The task is to find, among 11 films that contain palladium, a crystal with a work function of 5.08 eV, to within 0.04 eV. Each candidate is calculated separately with LDA in the unnamed plane-wave code.

Known values of the mean nearest-neighbour distance from earlier calculations are given for all candidates in the table below.

| candidate | crystal structure | film | mean nearest-neighbour distance (Å) |
|---|---|---|---|
| Co3Pd2PtSeO5(100) | – | 13 Å, Se at the surface | 1.9151 |
| LaPd2As2(100) | I4/mmm | 8.5 Å | 2.5791 |
| Pd2Si(10-10) | P-62m | 22.2 Å | 2.4118 |
| Ni4PdSi2Ge(100) | – | 9 Å, Pd at the surface | 2.2773 |
| NiPdGe2(010) | Pmc2_1 | 5.9 Å | 2.3840 |
| NiPdSi2(010) | P2_1/m | 6.7 Å | 2.2511 |
| PdPtSi2(010) | Pmc2_1 | 17.8 Å | 2.3870 |
| Co3Pd2PtO6(100) | C2/m | 19.0 Å | 1.8597 |
| ThPd2Si2(100) | I4/mmm | 4.2 Å | 2.5059 |
| Co2Ni2Pd(110) | I4mm | 3.5 Å | 2.3207 |
| Co3Pd2PtSO5(100) | – | 13 Å, S at the surface | 1.9033 |

Earlier results for films that contain palladium suggest a rule. Those with a larger mean nearest-neighbour distance mostly show a smaller work function, and this steers the choice.

1. For Co2Ni2Pd(110), the first candidate, the calculation gives 5.26 eV.
2. We need a lower value and therefore a larger mean nearest-neighbour distance. The next candidate, Pd2Si(10-10) (2.4118 Å), yields 5.06 eV.

With this result the target of 5.08 eV is met, and the search among the crystals is complete.